# Share of Bi replaced by Sb required for a chosen volume per atom in GaInBiAs (R3m)

At what share of Bi replaced by Sb does the volume per atom of GaInBiAs (R3m) reach 29.858 Å³, within 0.080 Å³? We answer this with r2SCAN+D3(BJ)-ATM calculations in the unnamed code. Only 0, 25, 50, 75 and 100 % can be used as settings for the runs.

Starting at 100 %, we obtain 28.305 Å³. Starting from an extreme setting gave a value below the target. That leaves only the settings on one side, and 75 % comes next, at 28.729 Å³. A straight line through the last two runs reaches the target at about 8 %. The nearest available setting is 0 %, which gives 29.812 Å³. That meets the tolerance, and the search finishes after three runs.